The task: find, among 12 crystals that contain molybdenum, a crystal whose density is 15.0 g/cm³, within 0.3 g/cm³. Each candidate gets its own SCAN calculation in GPAW.

We already know the mean atomic mass of every candidate, as the table shows.

| candidate | structure | mean atomic mass (u) |
|---|---|---|
| MoSi2 | I4/mmm | 50.71 |
| WMo | CsCl type | 139.90 |
| WMo | R-3m | 139.90 |
| PdMo3 | Cu3Au type | 98.57 |
| ScGa2Mo | Pmm2 | 70.09 |
| WMo | Cmmm | 139.90 |
| HfMoP2 | P-3m1 | 84.10 |
| MoC | WC type | 53.98 |
| HfMoN2 | P-6m2 | 75.61 |
| FeMoP2 | P-3m1 | 53.44 |
| NbMo | Cmmm | 94.43 |
| ReMoP2 | P-3m1 | 86.03 |

Earlier results for crystals that contain molybdenum show that those with a higher mean atomic mass mostly have a higher density. We use this to guide the choice.

1. We begin the search with ScGa2Mo and obtain 6.9 g/cm³.
2. Since the value lies below the target, we move to a higher mean atomic mass and take WMo (CsCl type), at 139.90 u. It yields 14.9 g/cm³.

The result lies within the tolerance of the target, which makes this the crystal we seek.